## Screening crystals of four elements for a target longitudinal speed of sound

Goal: a longitudinal speed of sound of 5.868 km/s, within 0.100 km/s, among 12 crystals of four elements. One candidate per run, calculated with GFN1-xTB in tblite. The mean atomic mass is available for all candidates beforehand:

```
candidate   structure  mean atomic mass (u)
Al5InAs4P2       Pmm2                 50.95
Al6GaBP8           P1                 30.64
TiSi4GeN8         I-4                 24.64
Al2Ga2As3P       Fmm2                 56.14
Al3In3AsP5       Pmm2                 54.60
Al4GaInAs6       C222                 61.83
Al2Ga3InP6         Pm                 46.98
B4SbAsP2           Cm                 37.73
Si3Ge2PbC2       Cmm2                 57.59
Ga3In3AsP5         Cm                 65.29
Al4GaAs4P         R3m                 50.83
ScGa4InN6          Cm                 43.56
```

Earlier results for crystals of four elements indicate that those with a higher mean atomic mass mostly have a lower longitudinal speed of sound, and the search uses this.

The search starts with Ga3In3AsP5, whose longitudinal speed of sound comes out as 4.917 km/s.

This is too low, so the next candidate has a lower mean atomic mass: Al2Ga2As3P, with 56.14 u. It gives 5.046 km/s.

The result lies below the target, so the search moves to a lower mean atomic mass. Al4GaAs4P, at 50.83 u, gives 5.251 km/s.

Linear estimate: mean atomic mass of about 34.85 u. Nearest remaining candidate: B4SbAsP2 (37.73 u), giving 8.044 km/s.

From a straight line through the last two runs, the target lies near a mean atomic mass of 47.94 u. Al2Ga3InP6 (46.98 u) is nearest among the rest and gives 5.871 km/s.

This crystal is the match, found after five runs.